Calculations with PBE in CP2K 2026.2 are used to find the share of In replaced by Zn at which In2TeC (R3m) has a density of states near the Fermi level of 0.175 states/eV per atom, within 0.010 states/eV per atom. The crystal structures were relaxed beforehand with a different method, PBEsol. The workflow accepts 0, 7.14, 12.5 and 25 % as settings and no others.

The initial run is made at 25 % and gives 0.260 states/eV per atom. With the first run at an end of the range and its value too high, only one direction is left to explore. The workflow continues with 7.14 %: 0.134 states/eV per atom.

The last two runs define a straight line that meets the target at about 13.0 %. The nearest possible setting, 12.5 %, yields 0.182 states/eV per atom. This is within the tolerance of the target, and the search ends after three runs.